### Finding a crystal with a chosen band gap among crystals that contain oxygen

Which of 10 crystals that contain oxygen had a band gap of 0.99 eV, within 0.20 eV? To find out, we calculated the band gap of one candidate at a time, using r2SCAN+rVV10 in VASP. Before starting, we collected the formation energy of every candidate from earlier calculations, as shown in the following table.

| candidate | structure | formation energy (eV/atom) |
|---|---|---|
| HfSi2GeO8 | Pmm2 | −2.5823 |
| Sn4Te2Se3S2O | Pm | −0.4393 |
| Ti3AsO2 | P-3m1 | −1.9205 |
| ZnCdSn2O4 | P4mm | −1.2806 |
| CdGePb2O4 | I4mm | −1.1057 |
| ZnCdCuO3 | P4mm | −0.8732 |
| HfSnO3 | cubic perovskite | −2.6997 |
| SrLaAlO4 | I4mm | −3.5712 |
| WGeO4 | Pnna | −1.9604 |
| ZrHf3O8 | P-4m2 | −3.9212 |

We used a trend seen in earlier results for crystals that contain oxygen: those with a higher formation energy mostly had a smaller band gap. This guided which candidate we picked.

The search started with HfSi2GeO8. The calculation gave 3.85 eV.

Since the value was too high, the next candidate needed a higher formation energy. We took ZnCdCuO3 (−0.8732 eV/atom), which gave 0.00 eV.

The last two results defined a straight line, which met the target at a formation energy of about −1.3127 eV/atom. We chose ZnCdSn2O4 (−1.2806 eV/atom) as the closest match and obtained 1.12 eV.

We found our crystal: ZnCdSn2O4, with 1.12 eV. In total we made three runs.